Adjusting biaxial strain in the (001) plane to reach a target volume per atom in Au6GeSn (Pmm2)

Target for this series: a volume per atom of 17.788 Å³ for Au6GeSn (Pmm2), within 0.010 Å³, by adjusting the biaxial strain in the (001) plane. Calculations are done with PBEsol in the unnamed plane-wave code. Calculations could be carried out only at the following settings: -2.4, -1.6, -0.8 and 0 %.

The first run, at 0 %, gave 17.862 Å³. Since the value so far is too high and stretching a crystal usually gives it more volume, the search continued with −1.6 %. This run gave 17.718 Å³. The last two results, joined by a straight line, indicate roughly −0.82 %. At −0.8 %, the closest setting, the result was 17.784 Å³. The result agrees with the target of 17.788 Å³ within the tolerance, so no further runs are needed. The search took three runs.